Setting the volume per atom of PbS (rock salt) through the share of S replaced by Se

The volume per atom of PbS (rock salt) is to be brought to 27.2 Å³, within 0.1 Å³. The required share of S replaced by Se is found by runs with PET-OMAD-S, done in UPET. Runs are possible only at 0, 25, 50, 75 and 100 %.

The starting point is 100 %. There, 28.4 Å³ is found. Too high a value was returned by the first run. That run had been made at an extreme setting. For this reason the remaining candidates all lie on one side, and 50 % is taken next. The result is 27.1 Å³. The target of 27.2 Å³ is therefore reached within the tolerance. The search stops here. If the runs are interpolated, 27.2 Å³ is reached at about 53.8 %.